# Value of strain along [001] under uniaxial stress giving a required transverse strain for Fe3Co5 (Pmm2)

Runs with PBE in the unnamed plane-wave code determine at which strain along [001] under uniaxial stress the transverse strain of Fe3Co5 (Pmm2) comes to -0.21 %, within 0.04 %. Calculations can be run at -1.5, -0.75, +0.75 and +1.5 % only.

A first run at -1.5 % yields 0.43 %. The current value is too high. It is known that a crystal that is stretched in one direction usually shrinks across it. The next setting is therefore +0.75 %, giving -0.19 %. This meets the target within the tolerance. The search ends after two runs.